This search covers 9 crystals of space group Pm that contain tellurium. The target is a formation energy of −0.37 eV/atom, within 0.01 eV/atom, and each candidate gets its own PBE run in GPAW.

Each candidate's mean atomic mass is given here:

| candidate | mean atomic mass (u) |
|---|---|
| Mg3CdNi2Te6 | 89.0 |
| GaAuTeS | 106.6 |
| Ga3In3Te5Se | 105.9 |
| MgZn2CdTe3Se | 91.2 |
| NaLiMn2Te4 | 81.3 |
| Cd5HgTe2SeS3 | 99.4 |
| Ga4Te2SeS | 80.6 |
| Al4Te2SeS | 59.3 |
| MgZn3TeSe2S | 67.3 |

In crystals of space group Pm that contain tellurium, a higher formation energy mostly goes with a higher mean atomic mass, according to earlier results. This guides the search. We calculate Cd5HgTe2SeS3 first and get −0.49 eV/atom. Since the result is too low, the next candidate has a higher mean atomic mass: GaAuTeS, at 106.6 u, giving −0.13 eV/atom. From the last two results, a straight line gives about 101.8 u for the mean atomic mass. We take Ga3In3Te5Se (105.9 u) and get −0.27 eV/atom. The search ends without a match. The results so far and the search rule point to a mean atomic mass between 99.4 u and 105.9 u. No untried candidate lies in that range. The closest result was for Ga3In3Te5Se, at −0.27 eV/atom.